## Biaxial strain in the (110) plane needed for a given strain normal to the plane in Al2RuMo5 (P-4m2)

At what biaxial strain in the (110) plane is the strain normal to the plane of Al2RuMo5 (P-4m2) equal to 1.3 %, within 0.1 %? PBEsol calculations in GPAW give the answer. Calculations can be done at -1.6, -0.8, +0.8 and +1.6 % and at no other setting.

The first run, at +1.6 %, gives -1.2 %. So far the result is too low. Because a crystal that is stretched in a plane usually gets thinner across it, the search moves to -0.8 %, which gives 0.6 %. The last two results, joined by a straight line, hit the target at about -1.73 %. A run at -1.6 %, the nearest setting, gives 1.3 %. That result is close enough to 1.3 %. The search stops after three runs.